We look for a crystal among 12 crystals of space group P-3m1 whose density of states near the Fermi level is 1.145 states/eV per atom, to within 0.020 states/eV per atom. Each candidate is calculated in turn, using rVV10 in the unnamed plane-wave code.

The table below gives the volume per atom of each candidate, taken from earlier calculations.

```
candidate  volume per atom (Å³)
V2Sn2Te5                   29.5
Ga2Ge2Se5                  23.2
Ba2Bi2Te5                  40.2
V2Pb2Te5                   30.4
V2Ge2Te5                   27.2
CrTe2                      26.7
Ga2CuS4                    20.4
PtSnTe4                    29.4
TiSe2                      22.4
Ga2SeS2                    23.5
AlBP2                      14.3
ScBP2                      15.5
```

Earlier results indicate a rule for crystals of space group P-3m1. Those with a larger volume per atom mostly show a higher density of states near the Fermi level. The search relies on this rule.

Candidate one is Ga2CuS4. Its calculated density of states near the Fermi level is 0.393 states/eV per atom. The result falls short of the target. So we choose V2Pb2Te5, whose volume per atom is larger at 30.4 Å³. Its result is 0.756 states/eV per atom. Too low, so we move to a larger volume per atom. The candidate is Ba2Bi2Te5, at 40.2 Å³. The calculation yields 1.133 states/eV per atom. This is the crystal that was looked for. No further candidates need to be checked.